**Matching a prescribed shear modulus within a set of crystals that contain germanium**

Among 10 crystals that contain germanium, the aim is to find one with a shear modulus of 27.00 GPa, within 3.00 GPa, calculating one candidate at a time with LDA in SIESTA.

From earlier calculations, the formation energy is available for every candidate. These values appear in the table that follows.

```
candidate,formation energy (eV/atom)
HfGeO4 (Cmmm),-2.8991
SrGeO3 (cubic perovskite),-2.6581
LiAlGe (half-Heusler),-0.3484
Ni2RuGe6 (P-3m1),-0.1336
Mg2SiGeAs4 (I-4),-0.2743
Ge2SeS (P4/mmm),-0.3326
GeSnO4 (Cmmm),-1.8808
Ge3SeS2 (P-3m1),-0.3767
CdAg2GeTe4 (I-42m),-0.0060
Mg2SiGeO6 (C2/m),-2.8127
```

Within crystals that contain germanium, earlier results show that the shear modulus is mostly lower where the formation energy is higher. This tendency guides the selection.

A first calculation for Ge3SeS2 yields 53.62 GPa. The result is too high, so the next candidate should have a higher formation energy: CdAg2GeTe4, at -0.0060 eV/atom, which gives 12.86 GPa. A straight line through the last two results puts the target at a formation energy of about -0.1346 eV/atom. Of the candidates left, Ni2RuGe6 comes nearest at -0.1336 eV/atom, and it gives 29.27 GPa. Since the result is close enough to the target of 27.00 GPa, this is the crystal sought, found after three runs.